A target formation energy among crystals that contain carbon

Which of 8 crystals that contain carbon has a formation energy of -1.248 eV/atom, within 0.020 eV/atom? The formation energy is calculated with vdW-DF2 in SIESTA 5.4.2, one candidate at a time.

The table lists the volume per atom of each candidate, taken from earlier calculations.

```
candidate  structure  volume per atom (Å³)
TiTaC2          R-3m                 11.35
MgCN2           R-3m                 11.56
HfTaC2          R-3m                 12.45
HfTi2CN2        P3m1                 11.25
Ti4ZnGeC2      P-6m2                 14.56
Ti4ZnGaC2      P-6m2                 14.70
ZrTaC2          R-3m                 12.74
Ti4ZnSiC2      P-6m2                 14.24
```

For crystals that contain carbon, earlier results link a larger volume per atom to a higher formation energy in most cases, which helps pick the next candidate. The search starts with Ti4ZnGeC2, which gives -0.679 eV/atom. That is too high, so the next candidate has a smaller volume per atom: TiTaC2, at 11.35 Å³. It gives -0.829 eV/atom. Too high. Next comes HfTi2CN2, with a smaller volume per atom of 11.25 Å³. Result: -1.597 eV/atom. The search for -1.248 eV/atom ends without a match. Results so far and the search rule point to a volume per atom between 11.25 Å³ and 11.35 Å³. None of the remaining candidates lies there. Of all three runs, the one for HfTi2CN2 came closest, at -1.597 eV/atom.